At what pressure does the volume per atom of ZnPbS2 (P-6m2) come to 26.8 Å³, within 0.1 Å³? The runs below, done with rev-vdW-DF2 in VASP, answer this. I should say that runs are possible at 0, 0.5, 1 and 1.5 GPa and at nothing in between.

The first run, at 1.5 GPa, gave 26.3 Å³.

Up to now the value is too low. It is known that pressure lowers the volume per atom. Following that, the search moves on to 1 GPa, where the result is 26.8 Å³. That meets the target within the tolerance, so there was no need to go further. In all, the search used two runs.